Finding a crystal with a target maximum gap near the Fermi level among point defects in crystals that contain aluminium

Which of 14 point defects in crystals that contain aluminium reaches a maximum gap near the Fermi level of 2.18 eV within 0.09 eV? I address this with PBEsol calculations in the unnamed code, one candidate after another.

The change in volume per atom of each candidate is known from earlier calculations and is listed in the table below.

| candidate | crystal structure | defect | change in volume (%) |
|---|---|---|---|
| Al4GaSb5 | Imm2 | S-doped, cell of 30 atoms | −1.750 |
| GaAlN2 | P3m1 | Sc-doped, cell of 48 atoms | 1.343 |
| Al2GaB2N5 | R3m | Cd-doped, cell of 40 atoms | 1.677 |
| Al4SeC2S | I-4 | Sb-doped, cell of 64 atoms | 0.902 |
| AlInO3 | R32 | Cl-doped, cell of 40 atoms | 4.136 |
| AlHO2 | Pa-3 | F-doped, cell of 32 atoms | 5.679 |
| AlGa2In3P6 | P31m | Si-doped, cell of 36 atoms | −1.644 |
| Al4SnO8 | C2/m | N-doped, cell of 39 atoms | 0.576 |
| AlGa3O6 | Cm | 8.33% N | 1.042 |
| Al5SbAs3P | R3m | Sn-doped, cell of 40 atoms | 1.193 |
| Al4GaInAs2P4 | C2 | S-doped, cell of 36 atoms | −0.656 |
| YAl4N5 | C2/m | Zr-doped, cell of 60 atoms | 1.119 |
| AlGaIn2P4 | Cm | 25% Si, −2% biaxial strain in the (001) plane | −1.623 |
| Al4Bi2O9 | Pbam | Zn-doped, cell of 30 atoms | 1.909 |

For point defects in crystals that contain aluminium, earlier results indicate that the maximum gap near the Fermi level is mostly larger where the change in volume per atom is larger. This guides my choice. Sb-doped Al4SeC2S is calculated first and gives 0.71 eV. The value lies below the target, so I select Cl-doped AlInO3, with a larger change in volume per atom of 4.136 %. I find 2.15 eV. This crystal matches the target of 2.18 eV within the tolerance, so it is the one I was looking for. The search took two runs.